The task is to find which of 15 crystals that contain magnesium has an elastic constant C44 of 71.5 GPa, within 2.0 GPa. For this, the elastic constant C44 of one candidate after another is calculated with PET-OMat-S, using UPET 0.3.1.

Before the search is started, the known values of volume per atom for the candidates are listed, taken from earlier calculations.

```
candidate           volume per atom (Å³)
MgZn5Se2S4 (P3m1)                 21.805
MgCd2Te3 (P3m1)                   35.728
MgPbTeSe (P3m1)                   37.564
LiMgPdSn (F-43m)                  17.227
MgCuP (P6_3/mmc)                  15.649
CaMgSn2 (P4/mmm)                  25.881
MgCd5Te3Se3 (P3m1)                32.581
Mg2Zn4SeS5 (P3m1)                 21.732
CaYMg4 (P-6m2)                    26.946
MgSiAs2 (P3m1)                    24.698
MgCuO2 (P3m1)                     11.269
Mg2BeCd2Te5 (R3m)                 32.829
MgHgTeSe (P4/mmm)                 25.744
Mg3PCl3 (Pm-3m)                   20.560
K4MgAsP (R3m)                     38.503
```

From earlier results it is known that, for crystals that contain magnesium, the elastic constant C44 is mostly lower when the volume per atom is larger. This rule, which is limited to crystals that contain magnesium, is followed here.

A value of 1.4 GPa is obtained for MgPbTeSe, the first candidate. The value is too low. The next candidate is therefore MgCuO2, whose volume per atom of 11.269 Å³ is smaller, and 70.7 GPa is found for it. With this crystal the target is reached, so no further candidates need to be calculated.